Search among crystals of space group C2 for a specified value of the minimum direct gap

The task is to identify which of 11 crystals of space group C2 has a minimum direct gap of 1.18 eV within 0.09 eV. Candidates are calculated one after another with PBE, using VASP.

The candidates are listed below together with their formation energy, taken from earlier calculations.

| candidate | formation energy (eV/atom) |
|---|---|
| AlInHgSe2O2 | -1.049 |
| Zn2GeP2Cl2 | -0.309 |
| LiScN2O7 | -0.949 |
| ScInSi2O7 | -2.710 |
| Mg3Zn5O8 | -1.881 |
| Al3B5N8 | -1.019 |
| Mg2Cd2P2BrCl | -0.728 |
| CdSi2PbO7 | -1.939 |
| HfSiSn2O8 | -2.160 |
| ScInN2 | -0.754 |
| TiGe2O6 | -2.092 |

Earlier results for crystals of space group C2 show that those with a higher formation energy mostly have a smaller minimum direct gap. This was used to guide the choice of candidates. For ScInSi2O7, the first candidate, the minimum direct gap is calculated to be 3.48 eV. This result is too high, so a crystal with a higher formation energy is taken next: AlInHgSe2O2, with a formation energy of -1.049 eV/atom. It gives 1.18 eV. This is within the tolerance of the target, 1.18 eV, and this crystal is therefore identified as the one sought. The search ended after two runs.